This study seeks the biaxial strain in the (0001) plane that brings the band gap of NaRhO2 (R-3m) to 1.065 eV, within 0.008 eV, by means of PBEsol calculations with VASP. Runs could be performed exclusively at -0.75, 0, +0.75 and +1.5 %, and no intermediate settings were considered.

The first run, at 0 %, gives 1.199 eV. Because the value is too high and one run alone does not reveal which way to proceed, a second calculation at +0.75 % is carried out. It returns 1.134 eV.

From a linear estimate through the last two points, the target is expected near +1.55 %. We therefore run at +1.5 %, the closest available setting, and obtain 1.069 eV. The value thus meets the target of 1.065 eV within the stated tolerance, and the search ends here after three runs.